To find which of 10 crystals that contain bromine reaches a shear modulus of 5.25 GPa (within 0.10 GPa), I calculated candidates one after the other using optB88-vdW in CP2K. I have listed the volume per atom for every candidate below, as known from earlier calculations.

| candidate | volume per atom (Å³) |
|---|---|
| Rb4I3Br (Pm-3m) | 47.536 |
| SrIBr (P3m1) | 40.975 |
| CdIBr (P3m1) | 33.345 |
| CsGeI2Br (Pmmm) | 40.063 |
| BaIBr (P3m1) | 45.709 |
| InSnPBr (R3m) | 28.369 |
| AuBr (P4_2/ncm) | 28.099 |
| SnIBr (P3m1) | 38.719 |
| Ge3I5Br (P3m1) | 36.548 |
| Rb4IBr3 (Pm-3m) | 43.275 |

The guide here was a trend from earlier results for crystals that contain bromine, in which a larger volume per atom mostly comes with a lower shear modulus. I started with InSnPBr, which gave 12.47 GPa. With the result too high, BaIBr came next because of its larger volume per atom (45.709 Å³). It gave 5.29 GPa. That matches the target of 5.25 GPa, so the search among the crystals ended here after two runs.